I am looking for a crystal among 9 crystals of two elements whose volume per atom is 9.85 Å³, within 0.30 Å³. Each candidate is calculated in turn with vdW-DF2 in VASP 6.6.1.

Each candidate's mean atomic mass is already available and appears in the table below.

| candidate | mean atomic mass (u) |
|---|---|
| Li2Se (antifluorite) | 31.0 |
| SiC (zinc blende) | 20.0 |
| HfO2 (rutile) | 70.2 |
| SiC (P6_3mc) | 20.0 |
| CdO (rock salt) | 64.2 |
| HfS2 (CdI2 type) | 80.9 |
| ScF3 (ReO3 type) | 25.5 |
| MgO2 (Pa-3) | 18.8 |
| WC (WC type) | 97.9 |

The choice is guided by earlier results for crystals of two elements. In these, crystals with a higher mean atomic mass mostly also have a larger volume per atom.

First candidate: WC, with a volume per atom of 11.15 Å³.

Too high, so I pick HfS2, whose mean atomic mass is lower at 80.9 u. Its result is 24.47 Å³.

HfS2 does not follow the rule of thumb: its result moved away from the target. So mean atomic mass is not the whole story. The search goes on. Since the value is too high, a lower mean atomic mass is needed. MgO2 has 18.8 u and gives 9.97 Å³.

So this is the crystal that fits the target of 9.85 Å³. The search ends after three runs.